Selection of a crystal with a required shear modulus from crystals that contain carbon

Which of 9 crystals that contain carbon has a shear modulus of 63.96 GPa, to within 4.00 GPa? Candidates are calculated one after another with PET-OMAD-S in UPET 0.3.1.

The table below shows the formation energy of each candidate, as obtained in earlier calculations.

<table>
<tr><th>candidate</th><th>structure</th><th>formation energy (eV/atom)</th></tr>
<tr><td>Ta4BC</td><td>P4/mcc</td><td>-0.40</td></tr>
<tr><td>Zr3VC4</td><td>Cmmm</td><td>-0.76</td></tr>
<tr><td>GeSn2Pb4C</td><td>P-4m2</td><td>0.66</td></tr>
<tr><td>TaNb3C4</td><td>P-6m2</td><td>-0.43</td></tr>
<tr><td>Si2GeSnC2</td><td>P3m1</td><td>0.36</td></tr>
<tr><td>TiTa2C3</td><td>Immm</td><td>-0.84</td></tr>
<tr><td>Hf3CN2</td><td>P2_1/m</td><td>-1.70</td></tr>
<tr><td>Hf4CN3</td><td>C2/m</td><td>-1.76</td></tr>
<tr><td>Ta3PC2</td><td>R32</td><td>-0.33</td></tr>
</table>

In earlier results for crystals that contain carbon, those with a higher formation energy have, for the most part, a lower shear modulus. The selection of candidates takes this into account.

The first candidate is Ta3PC2, whose shear modulus comes out as 105.94 GPa. That is too high, so the next candidate has a higher formation energy: Si2GeSnC2, at 0.36 eV/atom. It gives 63.49 GPa. This crystal therefore meets the target of 63.96 GPa within the tolerance and is the one sought.